Among 14 sheets that contain zirconium, one with a work function of 5.13 eV, within 0.02 eV, is sought. Calculations with PBEsol in GPAW are run one candidate at a time. We start from known values of the mean nearest-neighbour distance. Earlier calculations give them for all candidates, as listed below.

```
candidate,mean nearest-neighbour distance (Å)
Zr2HfWSe8,2.597
Zr2TeSe2S,2.637
Zr2VWS8,2.424
ZrHfTe2S2,2.648
ZrHf2TiTeSe7,2.624
ZrSiTe,2.759
Zr2Se3S,2.598
ZrHfTe2Se2,2.722
ZrPbPBr,2.653
Zr2PTe2,2.716
ZrWSe4,2.575
ZrTiSnTe6,2.811
Zr2TiMoSe8,2.574
Zr2Hf2Te3SeS4,2.628
```

Earlier results for sheets that contain zirconium show a trend. Those with a larger mean nearest-neighbour distance mostly have a smaller work function. We use this to guide the choice.

The search begins with ZrHf2TiTeSe7. Its work function is 5.16 eV.

Too high. A crystal with a larger mean nearest-neighbour distance is next. Zr2TeSe2S has 2.637 Å and gives 5.06 eV.

Too low. A crystal with a smaller mean nearest-neighbour distance is next. Zr2Hf2Te3SeS4 has 2.628 Å and gives 5.14 eV.

This crystal is the one we looked for. The search ends here.